This search looks for a minimum direct gap of 1.695 eV, within 0.080 eV, among 12 crystals that contain indium, calculating one candidate at a time with r2SCAN in GPAW.

Earlier calculations give the formation energy of each candidate:

| candidate | structure | formation energy (eV/atom) |
|---|---|---|
| InAlN2 | P-6m2 | −0.45 |
| GaInTeSe | Ima2 | −0.34 |
| MgIn2GeO6 | P-6m2 | −1.89 |
| Cs2InAgCl6 | Fm-3m | −1.69 |
| Sc3Al2InN6 | Pmm2 | −1.43 |
| In6WO12 | R-3 | −1.94 |
| AlIn3As4 | Pm | −0.44 |
| GaInO3 | R32 | −1.91 |
| Ga7InP8 | P3m1 | −0.47 |
| Y2AlIn3N6 | Cm | −0.74 |
| YScInN3 | Pm | −1.31 |
| Al2In4B2Sb3As5 | C2 | −0.11 |

Earlier results for crystals that contain indium show that a higher formation energy mostly goes with a smaller minimum direct gap. This guides the choice.

First calculated is Ga7InP8: 1.287 eV. Below the target. Next is Y2AlIn3N6, whose formation energy is lower at −0.74 eV/atom, giving 1.009 eV. The result for Y2AlIn3N6 moved away from the target, against the rule of thumb, so the formation energy is not all that counts. The search goes on. A lower formation energy should raise the result, so YScInN3 (−1.31 eV/atom) follows and gives 1.708 eV. This crystal is the one sought, and the search ends.